## Finding the biaxial strain in the (001) plane that gives Cu3AuSn4 (Pmma) a wanted volume per atom

We want the volume per atom of Cu3AuSn4 (Pmma) to be 20.07 Å³, within 0.04 Å³, and vary the biaxial strain in the (001) plane to get there. The calculations use r2SCAN in VASP. The calculations are limited to -2, -1, 0, +1 and +2 %, and no other settings are possible.

We start at -1 % and obtain 19.65 Å³. So far the result is too low. From physics we know that stretching a crystal usually gives it more volume. Following that, the next run is at 0 %, which gives 19.85 Å³. A straight line through the last two runs reaches the target at about +1.1 %. The nearest available setting is +1 %, which gives 20.05 Å³. With this, the target 20.07 Å³ is met within the tolerance. The search is complete.